### A target electron affinity: choosing among films that contain oxygen

We look for an electron affinity of 2.69 eV, within 0.10 eV, among 9 films that contain oxygen, calculating one candidate at a time with PBE+D3 in Quantum ESPRESSO 7.5. All structures had first been relaxed with a separate method, PBE.

Each candidate's band gap is known from earlier calculations and is shown below.

<table>
<tr><th>candidate</th><th>crystal structure</th><th>film</th><th>band gap (eV)</th></tr>
<tr><td>SiO2(0001)</td><td>P3_221</td><td>11.0 Å</td><td>3.60</td></tr>
<tr><td>Lu2O3(0001)</td><td>P-3m1</td><td>17.3 Å</td><td>3.96</td></tr>
<tr><td>MgZnO2(10-10)</td><td>R-3m</td><td>5.3 Å</td><td>1.08</td></tr>
<tr><td>GeO2(001)</td><td>P4_2/mnm</td><td>4.4 Å</td><td>0.60</td></tr>
<tr><td>NaBiO2(001)</td><td>C2/c</td><td>9.6 Å</td><td>1.93</td></tr>
<tr><td>MgZn2O3(010)</td><td>Imm2</td><td>19.6 Å</td><td>1.53</td></tr>
<tr><td>ZnO(10-10)</td><td>wurtzite</td><td>14.2 Å</td><td>0.86</td></tr>
<tr><td>SiGeO4(010)</td><td>Cmmm</td><td>9.3 Å</td><td>1.84</td></tr>
<tr><td>Cd2As2O7(110)</td><td>C2/m</td><td>16.7 Å</td><td>1.79</td></tr>
</table>

Earlier results show a rule for films that contain oxygen: if the band gap is larger, the electron affinity is mostly smaller. The choice follows this rule.

We start with MgZn2O3(010). Its electron affinity comes out as 4.58 eV.

That is too high, so the next crystal should have a larger band gap: Lu2O3(0001), with 3.96 eV. It gives 2.63 eV.

This is the crystal we were looking for.